The search covers 15 crystals of space group Pmn2_1. Sought: a formation energy of -1.566 eV/atom within 0.100 eV/atom, calculated with LDA in CP2K, one candidate per run.

Earlier calculations give the following volume per atom for the candidates.

| candidate | volume per atom (Å³) |
|---|---|
| Zr2SiGe | 17.4 |
| ScBN2 | 8.4 |
| Zr2SiAs | 17.5 |
| TiGeO4 | 9.6 |
| Ga2PN | 15.0 |
| Ge7C | 18.9 |
| Cd2TeS | 28.6 |
| Ga2AsP | 20.9 |
| Al2SbAs | 25.2 |
| InAlN2 | 12.5 |
| GaAlP2 | 19.9 |
| SnSiO4 | 9.6 |
| GeSnO4 | 10.4 |
| In2PBr | 28.1 |
| HgSiB2C | 13.1 |

Guide for the search: in crystals of space group Pmn2_1, earlier results pair a larger volume per atom mostly with a higher formation energy.

Run 1: Zr2SiAs. Result -0.967 eV/atom.

The result is too high. The next candidate is InAlN2, with a smaller volume per atom of 12.5 Å³. It gives -0.924 eV/atom.

InAlN2 does not follow the rule of thumb: its result is further from the target. Other factors besides the volume per atom play a part. A smaller volume per atom should lower the result. Candidate ScBN2 (8.4 Å³) gives -1.619 eV/atom.

That matches the target within tolerance. The search ends with this crystal.